# Mean nearest-neighbour distance of Sr2ZrO4 (I4/mmm) as a function of biaxial strain in the (001) plane

We want the biaxial strain in the (001) plane at which Sr2ZrO4 (I4/mmm) has a mean nearest-neighbour distance of 2.165 Å, with a tolerance of 0.001 Å. Each run is an r2SCAN calculation in GPAW 26.7.0. For this question, the set of allowed settings is fixed: -4.5, -3, -1.5 and 0 %.

We start at 0 %. The result is 2.170 Å. The next run uses −3 % and gives 2.160 Å. This choice follows from two facts: the value so far is too high, and stretching a crystal usually moves its atoms apart.

A linear estimate from the last two runs puts the target near −1.5 %. We use the closest available setting, −1.5 %. It gives 2.165 Å. No further runs are needed, because this value is within the tolerance. In total, the search took three runs.